## The transverse speed of sound of elemental crystals: a screening for a specified value

The question is which of 10 elemental crystals has a transverse speed of sound of 2.766 km/s, within 0.060 km/s. The transverse speed of sound is calculated for one candidate at a time with revPBE in GPAW. For each candidate, the mean nearest-neighbour distance has already been calculated. The values are as follows.

```
candidate	structure	mean nearest-neighbour distance (Å)
Si	diamond	2.381
Nb	bcc	2.876
Ti	fcc	2.926
Al	fcc	2.872
Ge	diamond	2.513
Ir	fcc	2.742
Au	fcc	2.970
W	bcc	2.764
Sn	diamond	2.897
Pt	fcc	2.818
```

The choice of the next candidate is guided by earlier results for elemental crystals, in which a larger mean nearest-neighbour distance is mostly accompanied by a lower transverse speed of sound.

The first candidate is Ir, with a calculated transverse speed of sound of 3.149 km/s.

Since the value exceeds the target, the next candidate should have a larger mean nearest-neighbour distance. The calculation for Pt, whose mean nearest-neighbour distance is 2.818 Å, gives 1.645 km/s.

From the last two results, a straight line gives a mean nearest-neighbour distance of about 2.761 Å as the estimate for the target. The candidate closest to it among those remaining is W (2.764 Å), for which the calculation gives 2.808 km/s.

The crystal thus meets the target of 2.766 km/s, and the search concludes.